Among 12 crystals that contain gallium, which has a band gap of 1.996 eV? We accept a deviation of 0.060 eV. The band gap comes from TASK calculations in GPAW, one candidate at a time. The structures were relaxed beforehand with PBE. We already have the mean atomic mass for all candidates. The table lists it.

| candidate | structure | mean atomic mass (u) |
|---|---|---|
| Ga2Tl2Te3S | Cmcm | 120 |
| Ga3SbAs2 | Cm | 80 |
| Ga2AsP | P-4m2 | 61 |
| GaAl3As4 | Pm | 56 |
| Ga4N3F3 | C2 | 38 |
| Ga2InP3 | R3 | 58 |
| Ga4P3F3 | C2 | 43 |
| GaInTe2 | I222 | 110 |
| Ga3InN4 | P-43m | 48 |
| GaAlAs2 | R3m | 62 |
| GaN | rock salt | 42 |
| GaIn3N4 | P-43m | 59 |

Among crystals that contain gallium, those with a higher mean atomic mass mostly have a smaller band gap, according to earlier results. The search follows this.

1. The first candidate is GaAl3As4. Its band gap comes out as 2.113 eV.
2. This lies above the target. We move to a higher mean atomic mass and pick Ga2AsP (61 u). It gives 2.005 eV.

The target was 1.996 eV, and this crystal meets it. We stop after two runs.